Given 12 crystals of space group I4/mmm, we look for one whose density equals 14.408 g/cm³ within 0.300 g/cm³, calculating candidates one by one with PBE in GPAW 26.7.0.

The table lists the known mean atomic mass of every candidate.

```
candidate  mean atomic mass (u)
CsO2                      54.97
CaRh2P2                   61.57
TiAl2Mo                   49.45
Na                        22.99
InCo2Ni                   72.84
ZrHfTi2N4                 52.68
Cu2Rh                     76.67
CaCo2Ge2                  60.64
SrAl4                     39.11
Cs2CuF4                   57.91
Pt2Si                    139.41
Zr2HfC3                   66.16
```

Among crystals of space group I4/mmm, a higher mean atomic mass mostly goes with a higher density, according to earlier results. The search uses this rule.

The first run concerns CaCo2Ge2 and gives 6.134 g/cm³. The result falls short of the target. We therefore choose Pt2Si, whose mean atomic mass is higher (139.41 u), and obtain 14.598 g/cm³. The condition is satisfied, and the search is complete after two runs.